**Target density of states near the Fermi level in crystals that contain tantalum: candidate search**

Which of 12 crystals that contain tantalum has a density of states near the Fermi level of 0.26 states/eV per atom, within 0.03 states/eV per atom? The density of states near the Fermi level is calculated with PBEsol in FLEUR MaX-R8.1 for one candidate at a time. The crystal structures were relaxed beforehand with PBE.

The mean atomic mass of each candidate is already known:

```
candidate,structure,mean atomic mass (u)
Ta2Co3Ru3,Pmmm,105
Ta3As5,Pmmm,115
TiTaGe2,Pmm2,94
TaRu2,cubic Laves,128
TaAuPb2O6,Fm-3m,89
TiTaC2,P4/mmm,63
TiTaAl2,P4/mmm,71
HfTaN2,P-6m2,97
HfTa3Si4,Pmm2,104
Ta2Nb2MoC5,R-3m,70
TaSi2,I4/mmm,79
TaNbGe2,P4/mmm,105
```

Earlier results for crystals that contain tantalum show that those with a higher mean atomic mass mostly have a higher density of states near the Fermi level. This guides the choice of candidates.

1. Starting with TiTaGe2, the calculation gives 0.47 states/eV per atom.
2. Too high. Next is TaSi2, with the lower mean atomic mass of 79 u, giving 0.28 states/eV per atom.

With a target of 0.26 states/eV per atom, this crystal meets the criterion, and no further crystals are needed.